Finding the biaxial strain in its plane that gives NiO (single layer) the wanted mean nearest-neighbour distance

Calculations with Quantum ESPRESSO 7.5 at the PBEsol level are employed to determine the biaxial strain in its plane at which the mean nearest-neighbour distance of NiO (single layer) equals 1.8567 Å within 0.0030 Å. Calculations are available only at -1.5, -0.75, 0, +0.75 and +1.5 %, so the answer has to be drawn from these settings.

At 0 %, the initial calculation yields 1.8847 Å. The result so far was too high, and since stretching a crystal usually moves its atoms apart, the next run used -1.5 %, which gave 1.8564 Å. This value is within the tolerance of the target, so no further runs were needed, and the search was complete after two runs.